# Setting biaxial strain in the (001) plane to reach a chosen density in ZnCu2SiTe4 (I-42m)

The density of ZnCu2SiTe4 (I-42m) is to be brought to 5.670 g/cm³, within 0.006 g/cm³, by adjusting the biaxial strain in the (001) plane. All runs use r2SCAN in VASP. Calculations are available only at the following settings: 0, +0.8, +1.6 and +2.4 %.

The run at 0 % returns 5.707 g/cm³.

At this stage the result is too high. It is known that stretching a crystal usually lowers its density. The search therefore moves to +0.8 %, where the value is 5.668 g/cm³.

With this result inside the tolerance, the search stops.